Target: a formation energy of −2.4227 eV/atom for Hf3GeO8 (P-4m2), within 0.0800 eV/atom. I vary the share of Hf replaced by Sn and calculate with PBEsol, using Quantum ESPRESSO. My choice is limited to 0, 33.3, 66.7 and 100 %.

I begin with 0 % and get −2.8765 eV/atom. I started at one end of the available settings and the value was too low. Every remaining setting lies on one side. With 33.3 % the value is −2.3906 eV/atom. This is close enough to −2.4227 eV/atom. The search ends after two runs.